This memo tracks a search over 11 films with (111) faces that contain gold. Target surface energy: 1.055 J/m², within 0.030 J/m². Runs use EAM in LAMMPS 22 Jul 2025, one crystal at a time.

From earlier calculations, the mean nearest-neighbour distance of every candidate is known. It is listed below.

| candidate | crystal structure | film | mean nearest-neighbour distance (Å) |
|---|---|---|---|
| Co3Au(111) | Cu3Au type | 6.3 Å | 2.559 |
| Au(111) | fcc | 21.2 Å | 2.827 |
| NiAu3(111) | Cu3Au type | 6.8 Å | 2.712 |
| AgAu3(111) | Cu3Au type | 9.4 Å | 2.788 |
| AuPd3(111) | Cu3Au type | 4.5 Å | 2.692 |
| CuAu3(111) | Cu3Au type | 4.6 Å | 2.619 |
| Au3Pd(111) | Cu3Au type | 9.5 Å | 2.774 |
| Cu3Au(111) | Cu3Au type | 6.4 Å | 2.574 |
| AuPt3(111) | Cu3Au type | 4.6 Å | 2.648 |
| Au3Pt(111) | Cu3Au type | 7.0 Å | 2.802 |
| Ag3Au(111) | Cu3Au type | 7.0 Å | 2.827 |

Earlier results on films with (111) faces that contain gold are used here. In that group, the surface energy is mostly lower where the mean nearest-neighbour distance is larger. We start with AuPd3(111). Result: 1.352 J/m². Too high. Next is a crystal with a larger mean nearest-neighbour distance: AgAu3(111), at 2.788 Å. It gives 0.939 J/m². By a straight line through the last two results, the target lies near 2.761 Å in mean nearest-neighbour distance. Au3Pd(111) is closest at 2.774 Å. It gives 1.052 J/m². This crystal fits the target 1.055 J/m². The search ends here, after three runs.